## Searching over biaxial strain in the (111) plane for a target strain normal to the plane in Rb2MnF6 (Fm-3m)

At which biaxial strain in the (111) plane does the strain normal to the plane of Rb2MnF6 (Fm-3m) come to 1.02 %, within 0.10 %? I answered this with AM05 calculations in SIESTA. The settings are limited to -1.6, -0.8, +0.8 and +1.6 %, so any run has to use one of them.

I started at -1.6 %, which gave 1.68 %. At this point the result was too high. It is known that a crystal that is stretched in a plane usually gets thinner across it, and that told me which side to search on. The next setting was +0.8 %, with a result of -0.55 %. The last two runs put the target at about -0.89 % on a straight line. At -0.8 %, the nearest available setting, I got 1.01 %. Since this lies within the tolerance, no further runs were needed. The search took three runs in total.

For reference, here are all of these runs in the order they were carried out.

```
strain (%)  normal strain (%)
-1.6                     1.68
0.8                     -0.55
-0.8                     1.01
```